For AlBAs2 (R3m), which biaxial strain in the (0001) plane brings the density to 4.132 g/cm³, within 0.010 g/cm³? We calculate it with TPSS, using VASP. Only -2, -1, 0, +1 and +2 % are possible settings for a run here.

We start at 0 % and get 4.195 g/cm³. The value so far is too high. Since stretching a crystal usually lowers its density, the next setting to try is +1 %, and it gives 4.128 g/cm³. This is close enough to 4.132 g/cm³, within the tolerance. The search ends after two runs.